Search over biaxial strain in the (10-10) plane for a target in-plane stress of Mo2C (CdI2 type)

For Mo2C (CdI2 type), I searched for the biaxial strain in the (10-10) plane that brings the in-plane stress to −9.65 GPa ± 0.90 GPa. All runs used r2SCAN+rVV10 in the unnamed plane-wave code. The available settings are limited to -1.5, -0.75, +0.75 and +1.5 %, and I have no runs at any other value.

Starting point: −0.75 %, result −4.49 GPa.

So far the result is too high. It is known that more stretching needs more tensile stress. On that basis I continued with −1.5 %, which gave −9.24 GPa. The result lies within the tolerance of the target, so no further runs are needed.